The aim here is to find the biaxial strain in the (001) plane that gives Cu3AsS4 (Pmn2_1) a mean nearest-neighbour distance of 2.2916 Å, within 0.0006 Å. All runs use PBE, in VASP 6.6.1. The calculations cover only the settings 0, +0.5, +1 and +1.5 %.

Starting at 0 %, the value is 2.2872 Å. The next run uses +1 % and gives 2.2957 Å. This choice follows from the last result, which was too low, and from the fact that stretching a crystal usually moves its atoms apart. By a linear estimate from the last two runs, the target lies at about +0.52 %. The next run is at +0.5 %, the closest setting. It gives 2.2914 Å. This lies close enough to the target of 2.2916 Å. The search stops after three runs.

All runs described above are collected in the following table. They appear in the order of calculation.

| strain (%) | mean nearest-neighbour distance (Å) |
|---|---|
| 0 | 2.2872 |
| 1 | 2.2957 |
| 0.5 | 2.2914 |